**Search over biaxial strain in the (0001) plane for a target minimum direct gap in CdPSe3 (R-3)**

We want to know the biaxial strain in the (0001) plane at which CdPSe3 (R-3) has a minimum direct gap of 1.357 eV, to within 0.020 eV. The runs below were done with LDA in GPAW with local orbitals. The crystal structures were relaxed beforehand with a different method, r2SCAN+D3(BJ). Calculations are available only at the following settings: -2, -1, 0, +1 and +2 %.

At 0 %, the first run gives 1.283 eV. This value is too low. With only one run we cannot tell in which direction to move, so we try +2 % next and get 1.104 eV.

Drawing a straight line through the last two results, we expect the target at about -0.8 %. The run at -1 %, the nearest setting we can use, gives 1.367 eV. With this result the target of 1.357 eV is met, and the search ends.

The table below lists every run described above, in the order in which it was made.

```
strain (%),minimum direct gap (eV)
0,1.283
2,1.104
-1,1.367
```